### Screening crystals of space group Pm by minimum direct gap

Among 16 crystals of space group Pm, I looked for one with a minimum direct gap of 3.15 eV, within 0.10 eV, calculating the minimum direct gap with PBE in Quantum ESPRESSO for one candidate at a time.

For each candidate, the formation energy has been calculated previously and is given in the following table.

```
candidate	formation energy (eV/atom)
Ga10SbAsP8	-0.3612
HfMoO5	-2.5076
ZrTi3O8	-3.1101
Al2BAsN4	-0.4673
AlGa2BN4	-0.6597
AlIn5P6	-0.2890
SiGeSn2O8	-1.7563
Nb3Ga3N8	-0.5665
Si5GeN8	-0.9050
AlGa5As3P3	-0.4078
BeCd2HgS4	-0.5639
Zn5Ge3O8	-1.2108
Cd3PbTe2Se2	-0.4697
Zn4TeSe2S	-0.6277
BeCd2HgSe4	-0.5077
YScAl2N4	-1.3192
```

Among crystals of space group Pm, a higher formation energy has mostly gone together with a smaller minimum direct gap in earlier results, and this guided the search.

1. I began with Zn4TeSe2S, whose minimum direct gap came out as 0.63 eV.
2. Since this falls short of the target, I turned to a crystal with a lower formation energy, namely HfMoO5 (−2.5076 eV/atom), and obtained 0.97 eV.
3. The result being too low, the next candidate was ZrTi3O8, which has a lower formation energy (−3.1101 eV/atom). It gave 3.09 eV.

The search can stop here, as this crystal matches the target value, 3.15 eV.